I ask at which shear strain between [010] and [100] the band gap of Si3Sn (Pmn2_1) reaches 0.748 eV, within 0.003 eV, and answer this with HSE06 calculations in VASP 6.6.1. All structures were relaxed with r2SCAN prior to the calculations reported here. I could only run calculations at 0, +1.8, +3.6 and +5.4 %, so the answer is restricted to these settings.

The initial run at 0 % gives a value of 0.754 eV.
I began at an extreme of the setting range and obtained a value above the target. That left settings on one side only, and I continued with +3.6 %, which yielded 0.696 eV.
Because the target falls between the values at 0 % and +3.6 %, the next run is at +1.8 %. The result is 0.746 eV.
The result agrees with 0.748 eV within the tolerance, which concluded the search. In total I made three runs.
By interpolation between the runs, a value of exactly 0.748 eV corresponds to roughly +1.35 %.